The task here is to find the biaxial strain in the (100) plane that brings the density of Zr2CN (P4/mmm) to 6.96 g/cm³, with a tolerance of 0.02 g/cm³. The answer comes from calculations with PBE using CP2K 2026.2. Calculations are available only at the following settings: -1.5, 0, +1.5 and +3 %.

The search begins at 0 %, where the result is 6.81 g/cm³. The value so far is too low. Since stretching a crystal usually lowers its density, the next setting should lie on the side this indicates, so we try -1.5 %. It gives 6.95 g/cm³. The search therefore ends after two runs, since the result is within the tolerance.